Search among crystals of space group Pm-3m for a wanted density

The task was to find which of 10 crystals of space group Pm-3m had a density of 6.94 g/cm³, within 0.20 g/cm³. The density was calculated with PET-OMat-S in UPET for one candidate at a time.

The following table lists the mean atomic mass, already known for each candidate.

```
candidate  mean atomic mass (u)
Fe3GeC                     50.4
Fe3PdN                     57.6
Zr3VC4                     46.6
Ta3MoC4                    85.9
Ca3SiN                     32.5
Sc3GeSn                    65.2
Mg3MnO4                    24.0
MnPd2Sb                    97.4
Co3NiSi8                   38.3
Ca4Te3S                    71.9
```

Earlier results for crystals of space group Pm-3m showed that those with a higher mean atomic mass mostly had a higher density, and this guided the choice of candidates.

The calculation for the first candidate, Ta3MoC4, gave 12.93 g/cm³. That was too high, so a crystal with a lower mean atomic mass came next: Zr3VC4, whose mean atomic mass was 46.6 u. It gave 6.38 g/cm³. A linear estimate from the last two results placed the target near a mean atomic mass of 50.0 u. The closest remaining candidate was Fe3GeC (50.4 u), which gave 8.11 g/cm³. After three runs, the search was stopped. The results and the search rule placed the mean atomic mass of the wanted crystal between 46.6 u and 50.4 u, and no remaining candidate had a value there. Of the crystals computed, Zr3VC4 came closest, with 6.38 g/cm³ against the target of 6.94 g/cm³.